## Search among crystals of space group R3m for a wanted maximum zone-centre phonon frequency without LO shift

Calculations with MACE-MPA-0 (MACE 0.3.16) were run on one candidate after the other to find which of 9 crystals of space group R3m has a maximum zone-centre phonon frequency without LO shift of 202.7 cm⁻¹, with a tolerance of 20.0 cm⁻¹. Earlier calculations provide the bulk modulus of each candidate, as given in the table below.

<table>
<tr><th>candidate</th><th>bulk modulus (GPa)</th></tr>
<tr><td>Ta2Nb2VC5</td><td>333</td></tr>
<tr><td>CoNiPt2Si2</td><td>180</td></tr>
<tr><td>AlGaIn5N7</td><td>124</td></tr>
<tr><td>GaAuTe2</td><td>36</td></tr>
<tr><td>Mg3AlGaO6</td><td>148</td></tr>
<tr><td>YNbNi2Sn2</td><td>117</td></tr>
<tr><td>Ga4InAs5</td><td>58</td></tr>
<tr><td>SrLi3AuSb2</td><td>43</td></tr>
<tr><td>Al2Ga2Sb3P</td><td>54</td></tr>
</table>

For crystals of space group R3m, earlier results indicate that the maximum zone-centre phonon frequency without LO shift is mostly higher where the bulk modulus is higher. This relation was used to choose candidates. The search opens with YNbNi2Sn2, whose maximum zone-centre phonon frequency without LO shift comes out at 249.5 cm⁻¹. Too high. A crystal with a lower bulk modulus is chosen, Ga4InAs5 (58 GPa), and gives 249.9 cm⁻¹. With Ga4InAs5, the result departs from the target instead of approaching it, so the bulk modulus cannot be the only factor. As the value is above the target, GaAuTe2 is chosen next for its lower bulk modulus of 36 GPa, and it gives 197.4 cm⁻¹. This matches 202.7 cm⁻¹ within the tolerance, and the search ends with this crystal.